The task is to find, among 10 crystals that contain arsenic, one whose Young's modulus is 94.94 GPa, within 1.00 GPa. I calculate candidates one by one with LDA in VASP.

We already have the volume per atom for every candidate from earlier calculations. They are:

```
candidate      structure  volume per atom (Å³)
Al2In3AsP4           R3m                23.342
Al3As2P            I-4m2                21.680
Ga3SbAs2            P3m1                23.999
In2BAsP2            Imm2                20.315
Al2SbAs             P3m1                25.531
Al5SbAs2P2         I-4m2                22.644
In3AsP2            I-4m2                25.674
GaAs         zinc blende                22.084
Al4AsP3             Pmm2                20.710
Ga2In2SbAs3         Amm2                26.172
```

For crystals that contain arsenic, earlier results show the Young's modulus mostly falling as the volume per atom rises. I use this to pick the next candidate.

I start with Al4AsP3, which gives 115.95 GPa.

Since the result lies above the target, I pick Ga3SbAs2, whose volume per atom is larger at 23.999 Å³. It gives 95.19 GPa.

That is within the tolerance, so this is the crystal the search was for.